The task was to identify, among 12 films with (11-20) faces, a crystal with an electron affinity of 1.353 eV ± 0.060 eV. I calculated candidates one by one using PW91 in SIESTA. The geometries come from a prior relaxation with PBEsol.

The table below gives the band gap of each candidate, taken from earlier calculations.

\begin{tabular}{lrrr}
\hline
candidate & crystal structure & film & band gap (eV) \\
\hline
PtTeSe(11-20) & P3m1 & 3.9 Å & 0.179 \\
GaIn2SbAs2(11-20) & P3m1 & 4.3 Å & 1.477 \\
Si(11-20) & P6\_3/mmc & 3.8 Å, H-capped & 3.133 \\
ZnSnSbAs(11-20) & R3m & 4.3 Å & 0.721 \\
HgCdSe2(11-20) & P3m1 & 6.5 Å & 1.662 \\
ScZnInO4(11-20) & R3m & 8.5 Å & 1.995 \\
Cd5SeS4(11-20) & R3m & 4.2 Å & 2.326 \\
Pb5TeSeS3(11-20) & R3m & 8.6 Å & 1.178 \\
KNaI2(11-20) & R-3m & 4.7 Å & 4.038 \\
AlBN2(11-20) & R3m & 4.3 Å & 0.978 \\
Pb5Te2Se2S(11-20) & R3m & 8.8 Å & 1.066 \\
MgZnCd2S4(11-20) & P3m1 & 10.0 Å & 2.337 \\
\hline
\end{tabular}

For films with (11-20) faces, earlier results show that a larger band gap mostly goes with a smaller electron affinity, and I choose the next candidate on that basis.

My first calculation was for HgCdSe2(11-20). It gave 3.929 eV. The result is above the target. Next came Si(11-20), with a larger band gap of 3.133 eV, which gave 2.567 eV. To bring the value down, I picked KNaI2(11-20), with a larger band gap (4.038 eV), and got 1.341 eV. That matches the target of 1.353 eV within the tolerance, so this is the crystal I was after.